At which thickness of a film with (110) faces does Cs2RbI3 (I4/mmm) reach an electron affinity of 1.54 eV, within 0.01 eV? PBEsol calculations in GPAW 26.7.0 answer this. The search is restricted to the settings 3.8, 7.5, 11.3 and 15.1 Å.

Start at 15.1 Å, which gives 1.61 eV. Since the first run, at an end setting, already gave a value that is too high, only one side is left. Next: 11.3 Å, giving 1.59 eV. Right direction, not far enough, so 7.5 Å is next: 1.54 eV. This matches 1.54 eV within the tolerance. The search ends after three runs.